Matching a wanted electron affinity among sheets that contain hafnium

We have 10 sheets that contain hafnium and want one with an electron affinity of 5.03 eV, give or take 0.03 eV. Each candidate gets its own r2SCAN+D3(BJ) calculation in the unnamed code. The following table collects the mean nearest-neighbour distance of each candidate, as known from earlier calculations.

| candidate | form | mean nearest-neighbour distance (Å) |
|---|---|---|
| Hf2TiSe4S2 | 2 layers | 2.55 |
| HfSe2 | 2 layers | 2.67 |
| ZrHfSn2S8 | 2 layers | 2.54 |
| Zr3Hf2S10 | 2 layers | 2.55 |
| Zr2HfSe6 | single layer | 2.68 |
| Hf2Te3S | single layer | 2.70 |
| ZrHfS4 | single layer | 2.55 |
| ZrHf2TiS8 | 3 layers | 2.50 |
| HfTiSe2S2 | single layer | 2.51 |
| HfTe2I2 | single layer | 2.84 |

In earlier results for sheets that contain hafnium, candidates whose mean nearest-neighbour distance is larger mostly have an electron affinity that is smaller. This guides which one the search tries.

ZrHfSn2S8 goes first, with an electron affinity of 5.32 eV. Since the value lies above the target, we choose Hf2TiSe4S2 for its larger mean nearest-neighbour distance, 2.55 Å. Its result is 5.42 eV. Against expectation, Hf2TiSe4S2 takes the result further from the target. The mean nearest-neighbour distance clearly does not settle everything, and the search goes on. Since the value lies above the target, we choose HfSe2 for its larger mean nearest-neighbour distance, 2.67 Å. Its result is 5.02 eV. The result meets the target of 5.03 eV, so this crystal is the answer.